### Screening crystals that contain tellurium for a given minimum direct gap

This section identifies which of 13 crystals that contain tellurium reaches a minimum direct gap of 2.728 eV to within 0.100 eV. Each candidate is calculated in turn with G0W0@HSE06 in VASP. All structures used here were relaxed beforehand with r2SCAN. The table below gives the known mean atomic mass for every candidate.

```
candidate           mean atomic mass (u)
ZnBeTeSe (Pmm2)                       70
Pb3Te2Se (P-3m1)                     159
MgTe (wurtzite)                       76
ZnCd3Te4 (P3m1)                      114
WTeO6 (R-3)                           51
Pb3Te2Se (I4/mmm)                    159
TeSO6 (R-3)                           32
MgTe (rock salt)                      76
SiTe2 (I-42d)                         94
Zn3CdTe2Se2 (P3m1)                    90
In2TeSe (Fmmm)                       109
MgTe (NiAs type)                      76
MgTe (zinc blende)                    76
```

Among crystals that contain tellurium, a higher mean atomic mass mostly goes with a smaller minimum direct gap, according to earlier results. The search uses this trend.

As the first candidate, Pb3Te2Se (P-3m1) has a minimum direct gap of 1.226 eV.

This is below the target, so a crystal with a lower mean atomic mass is next: ZnCd3Te4, with 114 u. It gives 1.901 eV.

A straight line through the last two results puts the target at a mean atomic mass of about 59 u. Of the remaining candidates, WTeO6 comes nearest (51 u), and it gives 4.414 eV.

Linear estimation from the last two results points to a mean atomic mass of about 93 u. We take SiTe2, whose mean atomic mass of 94 u is the closest available, and obtain 2.635 eV.

This matches the target of 2.728 eV, so the search ends with this crystal.